PBE calculations in the unnamed code, one candidate at a time, are used to find which of 12 crystals of three elements has a maximum zone-centre phonon frequency without LO shift of 764.84 cm⁻¹ to within 20.00 cm⁻¹.

Known mean atomic mass of each candidate:

```json
[
  {"candidate": "MoSiC2 (P3m1)", "mean atomic mass (u)": 37},
  {"candidate": "Zr2GeO6 (P-3m1)", "mean atomic mass (u)": 39},
  {"candidate": "CuInS2 (Pmn2_1)", "mean atomic mass (u)": 61},
  {"candidate": "CuAgPd2 (C2/m)", "mean atomic mass (u)": 96},
  {"candidate": "InCuF4 (Cmmm)", "mean atomic mass (u)": 42},
  {"candidate": "KBiS2 (R-3m)", "mean atomic mass (u)": 78},
  {"candidate": "In5BN6 (Cm)", "mean atomic mass (u)": 56},
  {"candidate": "AlBiO3 (R3c)", "mean atomic mass (u)": 57},
  {"candidate": "InCu2Sb (P-6m2)", "mean atomic mass (u)": 91},
  {"candidate": "ZrHfO4 (P2/c)", "mean atomic mass (u)": 56},
  {"candidate": "K2BaSi4 (Ima2)", "mean atomic mass (u)": 47},
  {"candidate": "K2PtF6 (P-3m1)", "mean atomic mass (u)": 43}
]
```

Earlier results for crystals of three elements show that those with a higher mean atomic mass mostly have a lower maximum zone-centre phonon frequency without LO shift. This guides the choice of the next candidate.

Run 1, InCuF4: 366.88 cm⁻¹. To bring the value up, MoSiC2 is chosen for its lower mean atomic mass (37 u). Result: 759.65 cm⁻¹. This crystal is the one that was looked for, and the search ends.